## Thickness of a hydrogen-capped film with (111) faces as a control on the ionisation energy of C (diamond)

Using LDA in ABINIT 10.8.3, we searched for the thickness of a hydrogen-capped film with (111) faces giving an ionisation energy of 4.057 eV for C (diamond), to within 0.020 eV. Before these calculations, the crystal structures were relaxed with PBEsol. Only the settings 4.1, 6.2, 8.2 and 10.3 Å were accessible to the calculations.

At 8.2 Å, the first result was 3.912 eV.

Too low, with no direction known from one run: the next run was at 6.2 Å and gave 4.056 eV.

This met the target of 4.057 eV within the tolerance after two runs in total.